**La2TeO2 (I4/mmm): biaxial strain in the (001) plane required for a given in-plane stress**

For La2TeO2 (I4/mmm), the biaxial strain in the (001) plane giving an in-plane stress of −2.2 GPa, to within 0.3 GPa, was sought through a series of calculations with PBE in VASP. At no setting other than -2, -1, +1 and +2 % was a run possible.

At −1 %, the starting point, the result was −1.6 GPa. −2 % was tried next and gave −3.3 GPa. It had been chosen because the value was too high and because more stretching needs more tensile stress. −2 % and −1 % were neighbouring settings, and the target of −2.2 GPa lay between their results, but neither result was within the tolerance. The closer one came from −1 %, with −1.6 GPa. A straight line between the two results reached −2.2 GPa at about −1.4 %.